### Mg6Zn2CN (P4/mmm): the biaxial strain in the (100) plane for a given volume per atom

At which biaxial strain in the (100) plane does the volume per atom of Mg6Zn2CN (P4/mmm) reach 16.836 Å³, within 0.030 Å³? Calculations with PBE in the unnamed plane-wave code answer this. The available settings are limited to -1.6, -0.8, 0, +0.8 and +1.6 %.

A first calculation at +0.8 % yields 16.657 Å³.

So far the value is too low. It is known that stretching a crystal usually gives it more volume. This points to +1.6 % as the next setting. The result is 16.838 Å³.

This matches the target of 16.836 Å³ within the tolerance. The search stops here.